Which of 10 crystals that contain nitrogen has a formation energy of -0.6689 eV/atom, within 0.0500 eV/atom? The formation energy is calculated for one candidate at a time, with vdW-DF-cx in SIESTA 5.4.2.

Earlier calculations report the volume per atom for all candidates. The values are collected in the following table.

| candidate | structure | volume per atom (Å³) |
|---|---|---|
| Ca3TlN | Pm-3m | 23.3 |
| HfTi2CN2 | I4/mmm | 10.5 |
| MgGa2GeN4 | I-4 | 11.9 |
| ZrTi2N3 | P-3m1 | 10.3 |
| Al5InN6 | C2/m | 9.2 |
| TiBN2Cl | I-4m2 | 12.0 |
| Rb2Zr2Au2PN3 | Fmm2 | 25.0 |
| Hf3RuN4 | R-3m | 11.0 |
| Hf2NbN3 | Immm | 11.3 |
| HfTiCN | P3m1 | 11.0 |

We choose candidates using a trend in earlier results for crystals that contain nitrogen. In these, the formation energy is mostly higher when the volume per atom is larger.

For ZrTi2N3, the first candidate, the calculated formation energy is -2.2048 eV/atom. The value falls short of the target. Rb2Zr2Au2PN3, whose volume per atom is larger at 25.0 Å³, is calculated next. It gives -0.6430 eV/atom. The value fits the target within the tolerance. The search ends after two runs.